## Searching crystals that contain germanium for a wanted net spin moment per atom

Among 10 crystals that contain germanium, the one with a net spin moment per atom of 1.02 μB is to be found, to within 0.03 μB. The candidates are calculated one at a time in GPAW with LDA. The table below gives the volume per atom for each candidate, as obtained in earlier calculations.

| candidate | structure | volume per atom (Å³) |
|---|---|---|
| Fe2CoGe | F-43m | 10.841 |
| MnCoRhGe | F-43m | 12.207 |
| MnCrGe2 | Heusler | 12.256 |
| Zr2Fe3Ge | P6_3/mmc | 13.745 |
| Cr2SiGeTe6 | R3 | 25.477 |
| Mn3Pd3Si2Ge | P-6 | 13.419 |
| MnCoIrGe | F-43m | 12.404 |
| Ga2FeMoGe2 | P-4m2 | 15.181 |
| CrCo2Ge | Heusler | 11.044 |
| MnPdGe | P-62m | 13.736 |

From earlier results it is known that, for crystals that contain germanium, the net spin moment per atom is mostly smaller when the volume per atom is larger. This rule, which is limited to crystals that contain germanium, is followed here.

The first candidate is Fe2CoGe, for which a net spin moment per atom of 1.19 μB is obtained. This result is too high, so a crystal with a larger volume per atom is chosen next: Mn3Pd3Si2Ge, whose volume per atom is 13.419 Å³. It gives 1.01 μB. With this crystal the target is reached, so no further candidates need to be calculated.